This search goes through 12 crystals of space group P3m1 one at a time, calculating the density with PBE in the unnamed code, until one reaches 0.888 g/cm³ within 0.100 g/cm³.

Known values of the mean atomic mass for the candidates are as follows.

```
candidate  mean atomic mass (u)
Zn2CdTe3                  104.3
NbAs                       83.9
Na4BeHg2                   71.7
Tl3ICl2                   135.2
Zn2CdS3                    56.6
KH5                         7.4
InSbSeS2                   75.9
Be5GeN2                    18.2
Rb3CuAu                   103.4
ZnBe2Te3                   77.7
Zn2CdSe3                   80.0
Zn4O                       55.5
```

Among earlier results for crystals of space group P3m1, those with a higher mean atomic mass mostly have a higher density, which guides the choice here. First up is Zn2CdSe3: its density comes out at 5.200 g/cm³. Above the target, hence a lower mean atomic mass: KH5, with 7.4 u, gives 0.917 g/cm³. This crystal matches the target of 0.888 g/cm³, and the search stops.